At what share of S replaced by O does the refractive index of KYS2 (R-3m) reach 2.09, within 0.02? To be settled by PBEsol calculations in VASP 6.6.1. The available settings are 0, 25, 50, 75 and 100 %. No runs are possible between or beyond them.

First run at 0 %: 2.24. An end setting was used first and its value is too high. Only one side is left to search, and 25 % comes next, with 2.16.

A straight line through the last two runs reaches the target at about 47 %. Nearest available setting is 50 %, which gives 2.08. Inside the tolerance, so search finished. Total: three runs.